There are 12 crystals that contain iridium to choose from. The aim is a Debye temperature of 250.9 K, within 9.0 K. Candidates are calculated one after the other with PET-OMat-S in UPET 0.3.1.

The following table gives one known value per candidate, the mean atomic mass.

| candidate | mean atomic mass (u) |
|---|---|
| Cu5Ir3 (Cmm2) | 111.8 |
| TiAl5Ir (P4/mmm) | 53.6 |
| NbCo4Ir2W (Amm2) | 112.1 |
| Ti2MnIr (P4/mmm) | 85.7 |
| CrCoIrPb (F-43m) | 127.6 |
| SrIrAs (P6_3/mmc) | 118.3 |
| Ga2IrRu (P4/mmm) | 108.2 |
| Co6AgIr (P-3m1) | 81.7 |
| CoIrSi2 (P2_1) | 76.8 |
| IrRuW2O8 (Cmm2) | 65.7 |
| VIr2RuO8 (Cmm2) | 55.4 |
| TaAgIrMo (Pmm2) | 144.2 |

Within crystals that contain iridium, crystals with a higher mean atomic mass mostly show a lower Debye temperature. This comes from earlier results. It guides which candidate we try. First, Ti2MnIr is calculated. Its Debye temperature is 428.2 K. This is above the target. A higher mean atomic mass should help. TaAgIrMo has a mean atomic mass of 144.2 u, and its result is 255.8 K. The value meets the target of 250.9 K. The search ends with this crystal.